For 9 crystals of three elements, the Debye temperature is calculated with PET-OMAD-S in UPET, candidate by candidate, until one reaches 370 K within 10 K.

The table below collects the volume per atom of all candidates, as obtained in earlier calculations.

```
candidate     structure  volume per atom (Å³)
GaSn2N         P6_3/mmc                18.710
HfV2Si3            Cmmm                14.133
Nb6AlAs            Pm-3                16.783
YPdBi      half-Heusler                24.253
Si4GeSn3           Cmm2                25.260
TaW2Si6            Fmmm                13.700
TiPdSi             Pnma                14.462
Y3MgTl2           P-3m1                25.961
Si2Ge3Pb         Pmn2_1                24.207
```

Among crystals of three elements, a larger volume per atom mostly goes with a lower Debye temperature, according to earlier results. This guides the choice of candidates. For GaSn2N, the first candidate, the result is 214 K. Too low. The next candidate, TaW2Si6, has a smaller volume per atom of 13.700 Å³ and gives 545 K. From the last two results, a linear estimate puts the target at about 16.349 Å³ in volume per atom. Among those left, Nb6AlAs is nearest at 16.783 Å³, and its result is 365 K. This crystal meets the target of 370 K, found after three runs.